Using LDA (VWN) in FLEUR, the Fermi velocity is calculated for candidates from 8 crystals of space group P3m1 in turn until one lies within 0.2 ×10⁵ m/s of 3.7 ×10⁵ m/s. The crystal structures were relaxed with PBE+D3(BJ) before these calculations. Each candidate's mean atomic mass is known beforehand and is given in the table below.

| candidate | mean atomic mass (u) |
|---|---|
| ZrTeSe | 99 |
| VAsBr | 69 |
| PdTeSe | 104 |
| HfTeSe | 128 |
| AuBiPF | 114 |
| SnTeSe | 108 |
| VAsCl | 54 |
| NbPBr | 68 |

Earlier results for crystals of space group P3m1 show that those with a higher mean atomic mass mostly have a higher Fermi velocity. This guides the choice of the next candidate.

Starting with AuBiPF, the result is 5.3 ×10⁵ m/s. The value exceeds the target, so the search moves to a lower mean atomic mass. ZrTeSe, at 99 u, gives 4.3 ×10⁵ m/s. To bring the value down, VAsBr is calculated next, with a lower mean atomic mass of 69 u. It yields 2.2 ×10⁵ m/s. No remaining candidate has a mean atomic mass between 69 u and 99 u, which is where the results and the search rule place the wanted crystal. The search therefore ends without a match after three runs. Of the crystals computed, ZrTeSe came closest, with 4.3 ×10⁵ m/s.